Among 13 crystals that contain lanthanum, one with a density of states near the Fermi level of 0.52 states/eV per atom, within 0.04 states/eV per atom, was sought. Each candidate was calculated in turn with PBEsol in FLEUR MaX-R8.1. Before these calculations, all structures were relaxed with r2SCAN. The table below gives the known mean atomic mass of each candidate.

| candidate | mean atomic mass (u) |
|---|---|
| Ca2LaPC (P4mm) | 52 |
| La3AlN (Pm-3m) | 92 |
| LaTiAl2O6 (P-3m1) | 34 |
| LaNi2As2 (I4/mmm) | 81 |
| LaNi2B2C (I4/mmm) | 48 |
| LaAg2 (P6/mmm) | 118 |
| La3ScN (Pm-3m) | 95 |
| LaPd3B (Pm-3m) | 94 |
| LaCr2B6 (Immm) | 34 |
| La3Sb2S (P-3m1) | 115 |
| LaPd2Sb2 (P4/nmm) | 119 |
| La2In (P6_3/mmc) | 131 |
| La2CuO4 (I4/mmm) | 58 |

For crystals that contain lanthanum, earlier results indicated that the density of states near the Fermi level is mostly higher where the mean atomic mass is higher. This was used to pick candidates.

The search started from LaCr2B6, which gave 0.45 states/eV per atom.

Being too low, this pointed to a crystal with a higher mean atomic mass. The choice was LaNi2B2C, with 48 u, and it gave 0.38 states/eV per atom.

LaNi2B2C did not follow the rule of thumb, and its result lay further from the target. The mean atomic mass was thus not all that counted, and the search went on. Since the value was too low, Ca2LaPC was calculated next, as its mean atomic mass of 52 u was higher. The result was 0.09 states/eV per atom.

Against expectation from the mean atomic mass, the result for Ca2LaPC moved away from the target. The search continued with other candidates. To raise the value, a higher mean atomic mass was needed. La3AlN, with a mean atomic mass of 92 u, came next and gave 0.53 states/eV per atom.

This crystal satisfied the target within the tolerance, and no further candidates were checked.